The task: find the strain along [100] under uniaxial stress at which LaInPtSi2 (Pmm2) has a mean nearest-neighbour distance of 2.662 Å, give or take 0.001 Å. Calculations with PBE, run in CP2K 2026.2, will answer it. In this tutorial, the only settings we can run are -1, 0, +1 and +2 %.

As a first run, we take +1 %. This gives 2.671 Å. So far the value is too high. Since stretching a crystal usually moves its atoms apart, the next setting should lie on the side this points to, so we try -1 %. It gives 2.662 Å. This result is close enough to the target of 2.662 Å, and the search stops here after two runs.